At which biaxial strain in the (0001) plane does the density of Rh3Pb2S2 (R-3m) reach 10.01 g/cm³, within 0.02 g/cm³? We answered this with calculations using PET-OMAD-S in UPET 0.3.1. The available runs are restricted to -1.6, -0.8, 0, +0.8 and +1.6 %, and intermediate settings were not computed.

The search began at 0 %, where the value is 10.12 g/cm³.

The value so far is too high, and since stretching a crystal usually lowers its density, the next run moved to +0.8 %, which gave 10.02 g/cm³. The result falls within the tolerance, so no further runs are needed. In total the search took two runs.